Which pressure gives LuAl2BiO6 (P4/mmm) a mean nearest-neighbour distance of 2.010 Å, to within 0.002 Å? We find out by calculating with PBE in VASP 6.6.1. We can only run calculations at 0, 2.5, 5, 7.5 and 10 GPa, so those are the settings we have to work with.

We start at 0 GPa and get 2.019 Å.

Right now we are too high. Here the physics helps: pressure usually brings the atoms closer together. That points us to 5 GPa, which gives 2.002 Å.

Fitting a straight line to the last two results, we land at roughly 2.6 GPa. The closest setting is 2.5 GPa, and there we get 2.010 Å.

That falls inside the tolerance around the target, and we are done after three runs.

Here are all the runs we just went through, in the order we made them.

<table>
<tr><th>pressure (GPa)</th><th>mean nearest-neighbour distance (Å)</th></tr>
<tr><td>0</td><td>2.019</td></tr>
<tr><td>5</td><td>2.002</td></tr>
<tr><td>2.5</td><td>2.010</td></tr>
</table>